Which of 12 crystals that contain silicon has a band gap of 1.67 eV, within 0.20 eV? The band gap is calculated with HSE06 in VASP, one candidate at a time. Structural relaxation had been done earlier, with r2SCAN. Each candidate's mean atomic mass is known beforehand and is shown in the following table.

```
candidate	structure	mean atomic mass (u)
LuYSi2O7	C2/c	39
CoNi2PdSi4	Pm	49
ZrTiSi4	P-1	42
SiSe2	I-42d	62
Si7Ge	R-3m	34
HfSiSn2O8	C2/m	48
Ta3SiGe4	P-43m	108
SiGe3O8	C2	31
TiPtSi	half-Heusler	90
TiSi2GeO8	P3m1	25
Ti5Si3	P6_3/mcm	40
Hf3Si2	P4/mbm	118
```

Since earlier results for crystals that contain silicon show that those with a higher mean atomic mass mostly have a smaller band gap, the mean atomic mass of each candidate offered a guide to where its band gap would lie. Starting with SiSe2, the calculation gives 3.43 eV. The result is too high. Turning to a higher mean atomic mass, the next candidate is Ta3SiGe4 (108 u), which gives 0.00 eV. According to a straight line through the last two results, a mean atomic mass of about 86 u should meet the target. The closest of the remaining crystals is TiPtSi, with 90 u, which gives 1.70 eV. This matches the target of 1.67 eV, so the search stops with this crystal.